Picking one of the mercury-doped crystals by its change in volume per atom

We look for a crystal with a change in volume per atom of 0.964 %, within 0.200 %. There are 15 mercury-doped crystals to choose from. Each candidate is calculated on its own, with r2SCAN in the unnamed plane-wave code.

We already know the distance to the site's neighbours of every candidate from earlier calculations:

```
candidate     crystal structure                      defect  mean distance to neighbours (Å)
LiNbO3                      R-3  Hg-doped, cell of 40 atoms                           2.4488
Na2Be2O3                 P2_1/c  Hg-doped, cell of 28 atoms                           2.4470
CdSe                zinc blende  Hg-doped, cell of 32 atoms                           2.6782
Zn4Cd2Te3S3                  Cm  Hg-doped, cell of 36 atoms                           2.6707
LaInCu2O4                  C2/m  Hg-doped, cell of 32 atoms                           2.5755
BeCdGe2P4                   I-4  Hg-doped, cell of 40 atoms                           2.4976
AlGaIn2Sb3As                 Cm  Hg-doped, cell of 32 atoms                           2.7392
RbAu                  CsCl type  Hg-doped, cell of 32 atoms                           3.6877
Al8SbAs7                     C2  Hg-doped, cell of 32 atoms                           2.6525
ZnCN2                     I-42d  Hg-doped, cell of 48 atoms                           2.2686
NbAl3                    I4/mmm  Hg-doped, cell of 36 atoms                           2.8609
CdTe                     P3_121  Hg-doped, cell of 24 atoms                           2.8838
Cu2AgPS4                  I-42m  Hg-doped, cell of 32 atoms                           2.6599
GaInAsP                      Cm  Hg-doped, cell of 36 atoms                           2.5449
AlAgO2                     R-3m  Hg-doped, cell of 28 atoms                           2.2302
```

Which candidate comes next? For mercury-doped crystals, earlier results help. A larger distance to the site's neighbours there mostly means a smaller change in volume per atom.

Candidate 1 is Hg-doped LaInCu2O4. We get a change in volume per atom of 1.267 %. Too high. We move to a larger distance to the site's neighbours and choose Hg-doped Al8SbAs7, whose distance to the site's neighbours is 2.6525 Å. The result is 1.095 %. The search ends here, after two runs. This is the crystal we looked for.